Problem: which of 9 crystals of space group C2/c has a bulk modulus of 127.58 GPa, within 3.00 GPa? We calculate the bulk modulus one candidate at a time, with rigid-ion Morse in LAMMPS 22 Jul 2025. Earlier calculations provide one number per candidate, the mean nearest-neighbour distance. The table shows them.

| candidate | mean nearest-neighbour distance (Å) |
|---|---|
| MgZnSi2O6 | 1.68 |
| MgTiO3 | 1.83 |
| Ba2MnO3 | 2.26 |
| Al2SiO5 | 1.77 |
| ZrSi2O6 | 1.65 |
| Sr2MnO3 | 2.18 |
| SrCoGe2O6 | 1.82 |
| SrZnSi2O6 | 1.73 |
| SrNiSi2O6 | 1.73 |

Earlier results for crystals of space group C2/c show a trend. Those with a larger mean nearest-neighbour distance mostly have a lower bulk modulus. We use this to guide the choice. The first candidate is MgTiO3. Its bulk modulus comes out as 72.21 GPa. The result falls short of the target. The next candidate should have a smaller mean nearest-neighbour distance. We take MgZnSi2O6, whose mean nearest-neighbour distance is 1.68 Å, and obtain 96.56 GPa. The last result lies below the target. We pick ZrSi2O6, since its mean nearest-neighbour distance of 1.65 Å is smaller. Its result is 127.52 GPa. This lies within the tolerance. The search therefore stops at this crystal.